Search over biaxial strain in the (001) plane for a target volume per atom of ZrHfTi2O8 (Pmmm)

For ZrHfTi2O8 (Pmmm), the biaxial strain in the (001) plane was sought at which the volume per atom equalled 12.033 Å³ to within 0.040 Å³. The volume per atom was calculated with PET-OMat-S using UPET. Only the settings -2, -1, 0, +1 and +2 % were accessible to the calculations.

At 0 %, the initial calculation yielded 11.849 Å³. The current value was too low, and because stretching a crystal usually gives it more volume, the search turned to the side this implied. At +2 % the result was 12.237 Å³. The last two results, joined by a straight line, pointed to roughly +0.9 %. Since +1 % was the nearest available setting, the run was made there, giving 12.042 Å³. The value was within the tolerance, so the search concluded after three runs.